The target is a mean nearest-neighbour distance of 1.4144 Å for BN (P6_3/mmc), with a tolerance of 0.0030 Å. The setting varied is the biaxial strain in the (0001) plane. Each run uses rev-vdW-DF2 in Quantum ESPRESSO 7.5. Calculations are available only at -2.4, -1.2, 0, +1.2 and +2.4 %.

A first calculation at 0 % yields 1.4501 Å. A result that is too high calls for a change of setting. The change is chosen because stretching a crystal usually moves its atoms apart. -1.2 % is taken next. It yields 1.4327 Å. By a straight line through the last two results, the target lies at about -2.5 %. Of the available settings, -2.4 % is nearest. It yields 1.4153 Å. This value is close enough to the target. The search is complete.